The search concerns which of 11 crystals of space group Pmn2_1 has an electronic permittivity of 3.2 to within 0.1. Candidates are evaluated one by one using PBEsol in VASP.

Earlier calculations provide the band gap of every candidate, and these values are collected below.

| candidate | band gap (eV) |
|---|---|
| AlBN2 | 4.004 |
| SnSiO4 | 1.978 |
| ScInN2 | 1.516 |
| AgBiF4 | 2.060 |
| LiCuI2 | 1.957 |
| SiCN2 | 1.363 |
| Li3AsO4 | 4.241 |
| KLaC2O6 | 3.853 |
| ScAlN2 | 1.229 |
| Al2SeS | 1.671 |
| CdSO4 | 3.254 |

Candidates are selected on the basis that, for crystals of space group Pmn2_1, earlier results mostly link a larger band gap with a lower electronic permittivity.

The first candidate, SiCN2, yields an electronic permittivity of 5.7. The result lies above the target, and the next candidate is therefore CdSO4, whose band gap is larger at 3.254 eV. A value of 3.2 is obtained. This result is within the tolerance, so this crystal was identified as the one sought.